This section describes a search: at which strain along a shortest lattice vector under uniaxial stress does the film height of GeSb2Te4 (single layer) come to 11.065 Å, within 0.007 Å? The calculations were done with PBE, using GPAW 26.7.0. We can run the calculation at 0, +1, +2 and +4 %, and at no other setting.

The search begins at 0 %, with a result of 11.132 Å. Because the first run already sat at the end of the range and came out too high, every remaining setting lies on one side of it. We therefore continued with +2 % and obtained 11.061 Å. That is close enough to the target of 11.065 Å, and the search stops after two runs. An interpolation between the runs suggests that exactly 11.065 Å lies at about +1.89 %.